# Search over pressure for a target lattice parameter c in CuCrO2 (C2/m)

The pressure is sought at which CuCrO2 (C2/m) has a lattice parameter c of 5.9469 Å (tolerance 0.0007 Å). Runs are done with PBEsol in VASP 6.6.1. Runs can only be made at the following settings: 0, 5, 10 and 20 GPa.

The first run, at 0 GPa, gives 5.9615 Å. The result so far is too high, and pressure usually shortens the lattice parameters. On that basis the search continues with 10 GPa, which returns 5.9542 Å. Fitting a straight line to the last two results puts the target near 20.0 GPa. A run at 20 GPa, the nearest available setting, yields 5.9469 Å. This agrees with the target within tolerance, which ends the search.